**The pressure at which HfC (rock salt) reaches a given longitudinal speed of sound**

Task: find the pressure at which HfC (rock salt) has a longitudinal speed of sound of 6.508 km/s, within 0.010 km/s. The runs use PBEsol in VASP. The choice of setting is limited to 0, 4, 8 and 12 GPa.

The first run is at 0 GPa. It gives 6.306 km/s. Run one used an end setting and came out too low. That leaves settings on one side only. Next is 8 GPa, which gives 6.504 km/s. That is close enough. The search took two runs.